### Searching crystals of space group I-4m2 that contain arsenic for a target minimum direct gap

Among 13 crystals of space group I-4m2 that contain arsenic, we seek one whose minimum direct gap is 1.10 eV within 0.08 eV, calculating candidates one by one with PBE in VASP.

Earlier calculations provide the mean nearest-neighbour distance of all candidates, as summarized below.

| candidate | mean nearest-neighbour distance (Å) |
|---|---|
| Al3Sb2As | 2.6073 |
| TaSi2AsO8 | 1.7206 |
| RbMg2AsS | 2.6067 |
| Ga5AsP4 | 2.3978 |
| Sc2AsPO8 | 1.7263 |
| Al5SbAs2P2 | 2.4664 |
| Al2Ga3Sb2As3 | 2.5468 |
| In5AsP4 | 2.5937 |
| B3AsN2 | 1.7110 |
| Al3SbAs2 | 2.5331 |
| Ga5SbAs2P2 | 2.4703 |
| Al5AsP4 | 2.3972 |
| Ga5As4P | 2.4615 |

The choice is guided by earlier results for crystals of space group I-4m2 that contain arsenic: in these, a larger mean nearest-neighbour distance mostly comes with a smaller minimum direct gap.

For Ga5AsP4, the first candidate, the result is 1.24 eV. The value is too high, which points to a larger mean nearest-neighbour distance. The next candidate, Al5SbAs2P2 at 2.4664 Å, gives 1.05 eV. With this result the crystal sought is found, and no further candidates are examined.